Take Sb2Te2O (single layer). We change its biaxial strain in its plane until the band gap is 1.012 eV, within 0.010 eV. The calculations are PBE, done in GPAW. There are runs at -1.5, -0.75, 0, +0.75 and +1.5 %. Those are the only settings we can use.

At 0 %, the first run gives 0.897 eV. The value is below the target. We do not yet know the direction, so the next run is at -1.5 %. That gives 0.780 eV. Use the last two points for a linear estimate. That gives about +1.47 %. The available setting nearest to it is +1.5 %, with 1.006 eV. So +1.5 % is our answer. Its value of 1.006 eV lies within the tolerance. That took three runs.